Finding the thickness of a film with (100) faces that gives W3Si4Ge2 (C2/m) a desired mean nearest-neighbour distance

The question addressed here is at which thickness of a film with (100) faces the mean nearest-neighbour distance of W3Si4Ge2 (C2/m) reaches 2.600 Å, within 0.002 Å, and it is answered by PET-OMat-S calculations in UPET 0.3.1. Calculations are available only at 4, 8, 12 and 16 Å, so the answer can be given only in terms of these settings.

At 12 Å, the initial run produces 2.592 Å. Since the result is too low and the direction of change is not yet known, a second run is carried out at 8 Å, which yields 2.579 Å. The direction of the last step was wrong, and the search accordingly moves to 16 Å, on the other side, where the result is 2.599 Å. With this value inside the tolerance, the search is complete, having taken three runs in total.